Using r2SCAN in VASP, we work through 11 crystals that contain oxygen, one at a time, in search of a minimum direct gap of 2.5 eV within 0.1 eV. The following table shows the formation energy of each candidate, taken from earlier calculations.

```
candidate     structure  formation energy (eV/atom)
Zr3HfO8            R-3m                      -3.772
SnSiO4             Cmmm                      -2.267
Ba2TaAlO6         Fm-3m                      -3.343
Ge3SnO7              C2                      -1.622
GaInO3              R32                      -1.934
Al3GaO6              R3                      -3.049
Mg2ZnO3          I4/mmm                      -2.548
NaLaSi2O6        P4/mmm                      -2.978
WTeO6            P6/mmm                      -1.608
Ca2ScSbO6        P4/mmm                      -2.810
ZnGa2In2CdO8         Pm                      -1.825
```

Among crystals that contain oxygen, a higher formation energy mostly goes with a smaller minimum direct gap, according to earlier results. The search uses this to pick the next candidate.

1. We begin with NaLaSi2O6, which gives 4.8 eV.
2. We continue with ZnGa2In2CdO8, whose formation energy is higher at -1.825 eV/atom, because the last result is too high. This yields 1.4 eV.
3. The last two results, joined by a straight line, point to a formation energy of about -2.198 eV/atom. Among the candidates left, SnSiO4 with -2.267 eV/atom is nearest, and its result is 3.0 eV.
4. Drawing a straight line through the two latest results, we expect the target at a formation energy of about -2.129 eV/atom. We take GaInO3, at -1.934 eV/atom the closest left, and obtain 2.5 eV.

The result matches the target within the tolerance, which identifies this crystal as the one sought.